Screening crystals that contain oxygen for a specified band gap

Using PBE+D3(BJ) in Quantum ESPRESSO, we calculate the band gap of 13 crystals that contain oxygen one after the other until one reaches 3.1 eV within 0.2 eV. All structures enter these calculations after a prior relaxation with PBE. For every candidate the mean atomic mass is already known. The table gives it.

| candidate | structure | mean atomic mass (u) |
|---|---|---|
| Li3NO4 | Pnma | 12 |
| AlInO3 | R3m | 38 |
| Zn3Hg2O5 | R3m | 68 |
| Al2GaInCu4O8 | P2/m | 39 |
| ZnCd3O4 | Pm-3m | 58 |
| GaBiO3 | R-3c | 65 |
| Mg3Zn4CdO8 | Pm | 36 |
| Ba2SnPbO6 | Fm-3m | 70 |
| SrSnO3 | Pnma | 51 |
| SiO2 | P3_221 | 20 |
| SiGe3O8 | C2 | 31 |
| CsAgH4SO5 | Cm | 30 |
| Mg2SO | P4/mmm | 24 |

The choice of the next candidate follows a trend seen in earlier results for crystals that contain oxygen: a higher mean atomic mass mostly comes with a smaller band gap. We begin with Li3NO4, which gives 5.4 eV. This result is too high, so we turn to a crystal with a higher mean atomic mass: Mg3Zn4CdO8, whose mean atomic mass is 36 u. It gives 1.3 eV. Drawing a straight line through the two latest results, we expect the target at a mean atomic mass of roughly 25 u. Mg2SO, with 24 u, lies nearest among the rest. It yields 3.1 eV. Here the result agrees with the target of 3.1 eV, which identifies this crystal as the one sought.